The search covers 10 crystals of the CsCl type and seeks an elastic constant C11 of 114.7 GPa, within 6.0 GPa, using LDA in CP2K for one candidate after another. For each candidate, the volume per atom is already known from earlier calculations:

| candidate | volume per atom (Å³) |
|---|---|
| CoGe | 11.6 |
| CaCd | 25.8 |
| LaZn | 24.8 |
| YZn | 21.0 |
| GaCo | 11.2 |
| InNi | 14.5 |
| ZnAg | 14.8 |
| CdAg | 17.7 |
| NiSn | 15.2 |
| ScCd | 20.4 |

The search relies on a trend from earlier results for crystals of the CsCl type: where the volume per atom is larger, the elastic constant C11 is mostly lower.

The search starts with YZn, whose elastic constant C11 comes out at 102.7 GPa.

Too low. A candidate with a smaller volume per atom follows, namely ScCd at 20.4 Å³, and yields 104.3 GPa.

That is too low, so the next candidate has a smaller volume per atom: CdAg, with a volume per atom of 17.7 Å³. It gives 114.5 GPa.

This crystal is the one the search looks for, so the search stops here.